At which biaxial strain in the (010) plane does the volume per atom of YSc2In3N6 (C2/m) reach 12.72 Å³, within 0.02 Å³? We answer this with PET-MAD-S 1.6 calculations in UPET. Runs can be performed at 0, +0.5, +1 and +1.5 %, but not at any intermediate setting.

At 0 %, the first result is 12.48 Å³. So far the value is too low. We know that stretching a crystal usually gives it more volume, so the search continues with +1 % and obtains 12.67 Å³. Going further in the same direction, to +1.5 %, yields 12.76 Å³. No available setting meets the tolerance. The neighbours +1 % and +1.5 % bracket the target of 12.72 Å³, and +1.5 % comes closest at 12.76 Å³. Linear interpolation puts the target near +1.28 %.